## Pressure required for a given lattice parameter a in In4SbAsP2 (P-4m2)

At which pressure does the lattice parameter a of In4SbAsP2 (P-4m2) reach 4.22 Å, within 0.01 Å? This is determined by calculations with MACE-MPA-0 in MACE. Calculations can be carried out at 0, 2, 4, 6 and 8 GPa and at no other settings.

At 2 GPa, 4.32 Å is obtained. Because pressure usually shortens the lattice parameters, and the value obtained so far is too high, the search was moved to 4 GPa. This run gave 4.29 Å.

The last two runs, joined by a straight line, put the target near 8.7 GPa. At 8 GPa, the nearest available setting, 4.22 Å is obtained. This meets the target of 4.22 Å within the tolerance. No further runs were made.